### Which of the films that contain silicon has the target work function?

This search covers 10 films that contain silicon. The goal is a work function of 4.539 eV within 0.040 eV, and we calculate candidates one at a time using PBE in Quantum ESPRESSO 7.5.

We already have the mean nearest-neighbour distance for all candidates from earlier calculations. Here they are:

```
candidate	crystal structure	film	mean nearest-neighbour distance (Å)
Co2NiSi6(100)	I4/mmm	5.7 Å	2.3043
ScZr3Si4(100)	Imm2	5.7 Å	2.5626
Mo3Si4Ge2(001)	C2/m	12.4 Å	2.5814
NbPdSi(001)	Pnma	11.2 Å	2.5274
ZrPtSi(001)	Pnma	11.4 Å	2.5752
PdPtSi2(010)	Pmc2_1	18.2 Å	2.4264
TiRuSi(001)	–	7 Å, Si at the surface	2.4291
CaSi2(11-20)	CdI2 type	5.8 Å	2.6662
TiSi(001)	Pnma	7.5 Å	2.4606
Ru2SiGe(001)	P2_1	14.5 Å	2.4152
```

In earlier results for films that contain silicon, the ones whose mean nearest-neighbour distance is larger mostly have a work function that is smaller, so the mean nearest-neighbour distance is a useful guide here. The search begins with CaSi2(11-20). Its work function is 4.010 eV. Below the target. NbPdSi(001) has a smaller mean nearest-neighbour distance, 2.5274 Å, and gives 4.227 eV. Drawing a straight line through the last two points, the target should sit at a mean nearest-neighbour distance near 2.3278 Å. The closest remaining candidate is Co2NiSi6(100) at 2.3043 Å, which gives 4.862 eV. The linear estimate from the last two results is a mean nearest-neighbour distance of about 2.4178 Å. We take Ru2SiGe(001), at 2.4152 Å the nearest one left, and get 4.527 eV. This is the crystal we were looking for, so the search stops here.